Finding the biaxial strain in the (0001) plane that gives CoPdSe2 (R-3m) a chosen volume per atom

The task is to find the biaxial strain in the (0001) plane at which the volume per atom of CoPdSe2 (R-3m) reaches 18.23 Å³, within 0.06 Å³. Calculations with PET-OMat-S in UPET 0.3.1 answer it. Settings are fixed in advance. They are -2.4, -1.2, 0, +1.2 and +2.4 %, and runs are possible at these only.

The opening run uses 0 %. It yields 18.59 Å³. The value so far is too high. It is known that stretching a crystal usually gives it more volume. The next setting is therefore -2.4 %. It gives 17.94 Å³.

The last two runs suggest, on a straight line, a setting of about -1.3 %. The nearest available one is -1.2 %. At -1.2 %, the value is 18.27 Å³. That is close enough to 18.23 Å³. No further runs are needed.